# Finding the biaxial strain in the (001) plane that gives HfO2 (P4_2/nmc) a chosen birefringence

The question here is at which biaxial strain in the (001) plane the birefringence of HfO2 (P4_2/nmc) reaches -0.137, to within 0.004. We answer it with PBEsol calculations in Quantum ESPRESSO 7.5. Keep in mind that a different method, PBE, was used to relax the crystal structures before these calculations were done. The available settings are -2, -1, 0, +1 and +2 %. Any answer therefore has to be one of these values.

To start, we try +2 %, which gives -0.158.

With the starting setting at one extreme and its result too low, the remaining options all lay in one direction. Following that direction, +1 % was run next and gave -0.136. This result meets the target within the tolerance, so we stopped the search at this point.